We sought, among 12 crystals that contain selenium, one with a band gap of 2.9 eV, within 0.1 eV. The band gap was calculated for one candidate at a time, using revPBE in Quantum ESPRESSO 7.5. For the geometries, we relied on an earlier relaxation with PBEsol. Already known for all candidates, the mean atomic mass is shown below.

```
candidate            mean atomic mass (u)
SiSnSe2S2 (P1)                      61.48
Cd5Te4Se (R3m)                     115.14
GeSnTeSe (Pmm2)                     99.48
Zn6TeSe5 (P3m1)                     76.23
SnTeSe (Cm)                        108.43
ZnCd2SeS2 (Imm2)                    72.22
SiGeSn2Se8 (Cmm2)                   80.83
HgSnTeSe (Pmm2)                    131.47
MgCd4Te3Se2 (I-4m2)                101.47
Mg6TeSeS4 (P3)                      40.05
Cd6TeSe5 (P3m1)                     99.74
SiSeS (P1)                          46.37
```

Earlier results for crystals that contain selenium show that those with a higher mean atomic mass mostly have a smaller band gap, and this trend guided the choice of candidates. Starting with Zn6TeSe5, we obtain a band gap of 0.6 eV. Next, Mg6TeSeS4 was chosen for its lower mean atomic mass of 40.05 u, since the previous value was too low. It yields 2.9 eV. This crystal is therefore the one sought, and the search ended after two runs.